The question is which of 9 crystals of space group P-4m2 has a band gap of 4.2 eV, within 0.1 eV. I calculate the band gap with revPBE in FLEUR, one candidate at a time. For the structures, I rely on relaxations done with PBE before the present calculations.

For each candidate, the mean atomic mass is already known. The table gives it.

| candidate | mean atomic mass (u) |
|---|---|
| SiGe3 | 61 |
| LaNbO4 | 49 |
| Al2GaInSb4 | 91 |
| Hg2SeS | 128 |
| HfGeO4 | 53 |
| Ge3Sn | 84 |
| Zr3HfO8 | 48 |
| GaInAs2 | 84 |
| HfTiO4 | 48 |

Earlier results for crystals of space group P-4m2 show that those with a higher mean atomic mass mostly have a smaller band gap, and I use that to guide the choice.

Hg2SeS goes first, at 0.0 eV.

Since the result lies below the target, I pick Zr3HfO8, whose mean atomic mass is lower at 48 u. It gives 4.2 eV.

That is within the tolerance, so this is the crystal the search was for.